This search goes through 14 crystals that contain silver for a density of 11.5 g/cm³, within 0.2 g/cm³. MS2 calculations in GPAW 26.7.0 treat one candidate at a time.

The table lists the known mean atomic mass for each candidate.

\begin{tabular}{lr}
\hline
candidate & mean atomic mass (u) \\
\hline
Ag3Cl2F (I4/mmm) & 68.9 \\
AgRu (CsCl type) & 104.5 \\
MgAg (CsCl type) & 66.1 \\
Ni2Cu3AgSn2 (R3m) & 81.7 \\
AlGaAg2Se4 (I-4) & 78.5 \\
Mg2AgRh (Heusler) & 64.8 \\
ScAgO2 (R-3m) & 46.2 \\
AgTe (zinc blende) & 117.7 \\
CuAg (WC type) & 85.7 \\
TiAg2WO6 (R3) & 54.3 \\
AgHg (CsCl type) & 154.2 \\
LuAgO2 (R-3m) & 78.7 \\
ScAg (CsCl type) & 76.4 \\
LiAgO (half-Heusler) & 43.6 \\
\hline
\end{tabular}

For crystals that contain silver, earlier results link a higher mean atomic mass to a higher density in most cases, which helps pick the next candidate. The search starts with AlGaAg2Se4, which gives 5.3 g/cm³. The result falls short of the target, so a crystal with a higher mean atomic mass follows. AgHg, with 154.2 u, gives 13.7 g/cm³. The result exceeds the target, so a crystal with a lower mean atomic mass follows. AgRu, with 104.5 u, gives 11.6 g/cm³. This is the crystal that was looked for, so the search ends.